Calculations with LDA in SIESTA are used to find the pressure at which the volume per atom of Co8SiGe3 (Imm2) comes to 10.554 Å³, within 0.030 Å³. The available runs cover 0, 4, 8 and 16 GPa and nothing in between.

At 0 GPa, the first calculation yields 10.716 Å³.

It is known that pressure lowers the volume per atom. With the current value too high, the search moves to 8 GPa and obtains 10.405 Å³.

A linear estimate from the last two results points to about 4.2 GPa. We run the nearest available setting, 4 GPa, and get 10.553 Å³.

This result falls inside the tolerance, and the search stops here.

The table below lists every run described above, in the order in which it was made.

```
pressure (GPa)	volume per atom (Å³)
0	10.716
8	10.405
4	10.553
```